### Finding the strain along [001] under uniaxial stress at which VAlFe2 (Heusler) reaches a target maximum zone-centre phonon frequency without LO shift

Here is how I found the strain along [001] under uniaxial stress at which VAlFe2 (Heusler) has a maximum zone-centre phonon frequency without LO shift of 384.0 cm⁻¹, to within 2.0 cm⁻¹. All runs were done with PET-OMat-S in UPET. Runs are possible only at -4.5, -3, -1.5 and 0 %, so that is the set of settings to choose from.

At 0 %, the first calculation came out at 377.1 cm⁻¹. Because the run at the end of the range already gave too low a value, the remaining candidates all lay on one side of it. Of those, −1.5 % was next, and it gave 388.3 cm⁻¹. The search ended without a match. The target of 384.0 cm⁻¹ lies between the results for the neighbouring settings −1.5 % and 0 %, but neither comes within the tolerance. −1.5 % is the closer one, giving 388.3 cm⁻¹. Interpolating linearly between the two, the target would be reached at about −0.9 %.